We want to know at which biaxial strain in the (010) plane the volume per atom of SrTiAl2O6 (Imm2) comes to 10.295 Å³, allowing 0.010 Å³ either way. PBE calculations in GPAW will tell us. In this exercise, calculations are limited to -3, -2, -1 and 0 %.

Starting at 0 %, we obtain 10.476 Å³. The current value is too high. We know that stretching a crystal usually gives it more volume. That points to -1 % as the next setting, and it gives 10.381 Å³. The linear estimate from the last two runs is about -1.9 %. Of the available settings, -2 % is nearest. It gives 10.295 Å³. This meets the target: at -2 % the result is 10.295 Å³, after three runs in total.